# Finding the pressure at which Sr6ZnRu2O12 (C2/m) reaches a wanted lattice parameter c

Using CP2K 2026.2 with PBE, we search for the pressure at which the lattice parameter c of Sr6ZnRu2O12 (C2/m) equals 6.934 Å, allowing 0.007 Å. Runs can be performed at 0, 3, 6 and 9 GPa, but not at any intermediate setting.

The first calculation, at 0 GPa, yields 6.984 Å.

Given that pressure usually shortens the lattice parameters, we step from a result that is too high to 3 GPa. There we find 6.931 Å. That result meets the target of 6.934 Å within the tolerance, and we stop after two runs.